### Finding the biaxial strain in the (001) plane that gives Mg3CdHgSe4S (Pm) a chosen mean nearest-neighbour distance

We seek the biaxial strain in the (001) plane at which Mg3CdHgSe4S (Pm) has a mean nearest-neighbour distance of 2.601 Å, to within 0.001 Å, and we use MACE-MPA-0 in MACE to find it. The setting must come from the list -1.2, 0, +1.2 and +2.4 %, as these are the only values at which a run is possible.

At 0 %, the starting point, the calculation yields 2.583 Å. The value so far is too low. Since stretching a crystal usually moves its atoms apart, the next run moves to +2.4 %, which gives 2.601 Å. This meets the target 2.601 Å within the tolerance and ends the search after two runs.